I want the biaxial strain in the (110) plane at which the volume per atom of Ca2SiO4 (I4/mmm) reaches 10.47 Å³, within 0.03 Å³. I calculate it with r2SCAN in VASP. I have no settings other than -1, 0, +1 and +2 % to work with.

The first run, at 0 %, gives 10.63 Å³.

So far the result is too high. I know that stretching a crystal usually gives it more volume. That points to -1 %, and there I got 10.47 Å³. Done. -1 % gives 10.47 Å³, close enough to 10.47 Å³.